The lattice parameter c of Bi2Sb2Te3S3 (Cm) depends on the share of Te replaced by Se. Which share of Te replaced by Se gives 19.315 Å, within 0.030 Å? r2SCAN+D3(BJ) calculations in VASP are used to find out. Runs are available only at 0, 16.7, 66.7, 83.3 and 100 %.

The first run is at 100 %. It gives 19.144 Å. The first run used the setting at the end of the range, and its value was too low. Only settings on one side remain. The next run uses 83.3 % and gives 19.301 Å. That is close enough to 19.315 Å. Search done after two runs.